Which of 12 crystals that contain germanium has a minimum direct gap of 0.558 eV, within 0.020 eV? I calculate the minimum direct gap with PBE in GPAW, one candidate at a time. The crystal structures used here had been relaxed beforehand with rev-vdW-DF2. Below, each candidate is listed with its mean atomic mass, which I already have.

\begin{tabular}{lr}
\hline
candidate & mean atomic mass (u) \\
\hline
Ge3SnSe4 (Pm) & 82 \\
GeSnTeSe (Pmc2\_1) & 99 \\
ScGeSb3Te7 (P3m1) & 115 \\
HfGeTe4 (Cmc2\_1) & 127 \\
ScGe2SbSe5 (P3m1) & 79 \\
Ge2Sn2Se3S (Pm) & 81 \\
Ge2NF (Pmn2\_1) & 45 \\
GeSe (R3m) & 76 \\
Ge2SeS (Pmc2\_1) & 64 \\
Ge2Sn2TeSe3 (Pm) & 93 \\
ScGe2SbS5 (P3m1) & 52 \\
Ge2NCl (Pmn2\_1) & 49 \\
\hline
\end{tabular}

In earlier results for crystals that contain germanium, the minimum direct gap mostly went down when the mean atomic mass went up. This guides the search.

1. I start with Ge2NCl, which gives 0.983 eV.
2. Above the target. A crystal with a higher mean atomic mass comes next, Ge2Sn2TeSe3 with 93 u, giving 0.556 eV.

With this crystal the search is complete after two runs.